We seek the share of Ti replaced by Hf that brings the transverse speed of sound of TiB2 (P6/mmm) to 5.6 km/s. The tolerance is 0.1 km/s. Calculations use PBEsol in VASP. Calculations are available only at 0, 25, 50, 75 and 100 %.

At 100 %, the result is 4.8 km/s. The search began at an end of the available settings. That result falls short of the target. The next candidate is 75 %, on the only side left. It yields 5.1 km/s. A straight line through the last two points meets the target near 33 %. We take 25 %, the nearest setting, which gives 6.4 km/s. A straight line through the last two runs reaches the target at about 56 %. The nearest available setting is 50 %. It gives 5.6 km/s. The result lies within the tolerance. The search ends after four runs.